The goal here is to find, among 9 crystals that contain gallium, one with a longitudinal speed of sound of 4.97 km/s, within 0.10 km/s. Candidates were calculated one after another with AM05 in SIESTA. The table below gives the mean atomic mass of each candidate, which is known beforehand.

```
candidate     structure  mean atomic mass (u)
GaP         zinc blende                    50
AlGaIn2Sb4        P-42m                   102
GaN            wurtzite                    42
Ga2InSb3           Imm2                   103
LiGa              Fd-3m                    38
GaAlAs2             R3m                    62
AlGaInAs3          P3m1                    73
GaIn3P4           P-43m                    67
GaB3P4            P-43m                    28
```

Among crystals that contain gallium, a higher mean atomic mass has mostly gone with a lower longitudinal speed of sound in earlier results, and the search uses this.

1. The first candidate is GaB3P4, whose longitudinal speed of sound comes out at 9.16 km/s.
2. That is too high, so a crystal with a higher mean atomic mass comes next: Ga2InSb3, with a mean atomic mass of 103 u. It gives 3.91 km/s.
3. That is too low, so a crystal with a lower mean atomic mass comes next: AlGaInAs3, with a mean atomic mass of 73 u. It gives 4.79 km/s.
4. A straight-line estimate through the last two results lands at a mean atomic mass of about 67 u. Since GaIn3P4, at 67 u, is closest among the rest, it was run next and gave 5.03 km/s.

So this is the crystal we were after, and no further candidates need checking.